Determining the biaxial strain in the (001) plane needed for a given minimum direct gap of SiGeSnS6 (Cc)

This section shows how the biaxial strain in the (001) plane needed for a minimum direct gap of 2.23 eV in SiGeSnS6 (Cc) can be found by calculation. We accept a deviation of 0.01 eV and use r2SCAN in VASP 6.6.1. It should be kept in mind that runs are possible at -3, -2, -1 and 0 % and at no other settings.

Our starting point is 0 %, which gives 2.32 eV. Since the first run sat at the edge of the available settings and its value was too high, the remaining settings all lie on one side. Of these, -1 % is tried next and gives 2.30 eV.

The direction was correct, but the target has not yet been reached. Continuing to -2 %, we obtain 2.27 eV. Assuming a straight line through the two most recent points, we expect the target at about -3.3 %. The run at -3 %, the nearest available setting, gives 2.23 eV. The value agrees with the target of 2.23 eV within the tolerance, which concludes the search after four runs.

For reference, every run from the preceding steps is collected in the following table, in the order of execution.

```
strain (%)  minimum direct gap (eV)
0                              2.32
-1                             2.30
-2                             2.27
-3                             2.23
```